At which share of In replaced by Ga does the mean nearest-neighbour distance of In2O3 (R-3c) come to 2.13 Å, within 0.01 Å? Calculations with PBEsol in Quantum ESPRESSO are used to answer this. The available settings are limited to 0, 25, 50, 75 and 100 %.

At 75 %, the first calculation gives 1.95 Å. The value is too low. A single run gives no direction, so a second run follows at 25 %, giving 2.05 Å. The change was in the right direction but too small. A run further on, at 0 %, gives 2.13 Å. This run is within the tolerance. No further settings are tried.